Finding a target longitudinal speed of sound among crystals that contain nickel

Which of 15 crystals that contain nickel has a longitudinal speed of sound of 5.389 km/s, within 0.050 km/s? I calculated the longitudinal speed of sound with EAM in LAMMPS 22 Jul 2025, one candidate at a time. Earlier calculations give the volume per atom of all candidates, as listed below.

```
candidate           volume per atom (Å³)
CoNi2Pd (C2/m)                    12.132
FeNi2Pt (Imma)                    11.636
CoNiPt2 (I-4m2)                   12.766
CoNi8 (I4/mmm)                    10.927
Ni3Pd (Imm2)                      12.130
Co3Ni3Pt2 (P-4m2)                 11.650
CoNi2Cu (P2/m)                    11.168
Fe6Co6NiPt (P4mm)                 11.454
CoNiPt (P4/nmm)                   12.022
Co2Ni2CuPd3 (Pmm2)                12.739
FeNi2Pt3 (P2/m)                   12.671
CoNiCu (Imm2)                     11.259
Co2NiPd (Pmmm)                    12.184
NiCu5AgPt (Pmm2)                  12.578
Co2NiPd (R-3m)                    12.216
```

For crystals that contain nickel, earlier results indicate that a larger volume per atom mostly goes with a smaller value of longitudinal speed of sound, and I chose the candidates with this in mind. The first candidate is CoNiPt, and its longitudinal speed of sound comes out as 4.309 km/s. Too low, so I looked for a smaller volume per atom and took CoNi8 (10.927 Å³). The result is 5.708 km/s. The linear estimate from the last two results is a volume per atom of about 11.177 Å³. Among the remaining crystals, CoNi2Cu with 11.168 Å³ is nearest, and its result is 5.496 km/s. A straight line through the last two results puts the target at a volume per atom of about 11.290 Å³. Of the remaining candidates, CoNiCu comes nearest, at 11.259 Å³. It gives 5.373 km/s. This is the crystal sought, with a value that matches 5.389 km/s within the tolerance.